Target for this search: a minimum direct gap of 2.601 eV for GeC (wurtzite), within 0.010 eV, set by choosing the thickness of a hydrogen-capped film with (10-10) faces. The runs are done with PBE in Quantum ESPRESSO 7.5. We can run the calculations at 8.4, 11.3, 14.1 and 16.9 Å, and at no other settings.

A first run at 8.4 Å comes out at 2.716 eV. Starting from an end setting gave a result that is too high. The search therefore proceeds in the one direction left open, to 14.1 Å, where the result is 2.537 eV. Next, 11.3 Å is chosen because it lies between 8.4 Å and 14.1 Å, whose results enclose the target. It gives 2.606 eV. The search is complete after three runs, since the value meets the tolerance.